The question is which of 12 crystals that contain barium has a mean nearest-neighbour distance of 3.09 Å within 0.04 Å. To answer it, we calculate the mean nearest-neighbour distance with PET-OMAD-S in UPET, taking the candidates one by one.

The mean atomic mass of each candidate is known beforehand and is listed below.

| candidate | mean atomic mass (u) |
|---|---|
| BaC2 (C2/c) | 53.8 |
| BaF2 (P-62m) | 58.4 |
| BaTiSnPbO6 (F-43m) | 60.7 |
| BaSrAl8 (P4/nmm) | 44.1 |
| BaCd2Sb2 (P-3m1) | 121.1 |
| BaCd2As2 (P-3m1) | 102.4 |
| BaSrMg4Sb4 (C2/m) | 80.9 |
| BaSr2TiMoO8 (R3m) | 45.0 |
| Ba2CaMoO6 (Fm-3m) | 50.7 |
| Ba2Hf2SiCl5 (Immm) | 83.7 |
| Ba4Zr3HfO12 (Im-3m) | 59.7 |
| BaAgBi (P6_3/mmc) | 151.4 |

For crystals that contain barium, earlier results suggest that the mean atomic mass and the mean nearest-neighbour distance tend to rise together: a higher mean atomic mass mostly comes with a larger mean nearest-neighbour distance. This helps us choose among the candidates.

Beginning with Ba4Zr3HfO12, we find a mean nearest-neighbour distance of 2.26 Å. To raise the result, a candidate with a higher mean atomic mass is selected: BaCd2As2 (102.4 u), giving 2.84 Å. A straight line through the last two results puts the target at a mean atomic mass of about 120.8 u. Of the crystals left, BaCd2Sb2 comes nearest, with 121.1 u, and it gives 2.99 Å. As the last result is too low, we pick BaAgBi, whose mean atomic mass of 151.4 u is higher, and find 3.11 Å. The result lies close enough to the target of 3.09 Å, and this crystal is therefore the one sought.